### Target electron affinity for Zn2Cd2SeS3 (R3m): a search over thickness of a film with (11-20) faces

Using the unnamed code with HSE06, the search determines the thickness of a film with (11-20) faces at which the electron affinity of Zn2Cd2SeS3 (R3m) equals 3.586 eV, within a tolerance of 0.020 eV. Calculations are limited to a fixed set of settings, namely 4, 6, 8 and 10 Å.

The search begins at 8 Å, where the calculation gives 3.740 eV. The value lies above the target. Since one run alone does not reveal the direction, a second run is made at 4 Å, which gives 3.337 eV. The runs at 4 Å and 8 Å fall on either side of the target, so 6 Å is tried between them, giving 3.591 eV. The result is within the tolerance, so the workflow accepts it and stops the search.